Calculations with r2SCAN in VASP are carried out at several values of the pressure until the minimum direct gap of AgSbSe2 (P3m1) lies within 0.004 eV of 0.605 eV. The settings open to calculation are restricted to 0, 2, 4 and 6 GPa.

The search begins at 0 GPa, which gives 0.656 eV.

At the extreme setting used first, the value was too high. This leaves only the settings on one side to be tried. The run at 2 GPa gives 0.603 eV.

The result meets the target within the tolerance, and the search stops here, after two runs.

An interpolation between the runs places the exact value of 0.605 eV at about 1.92 GPa.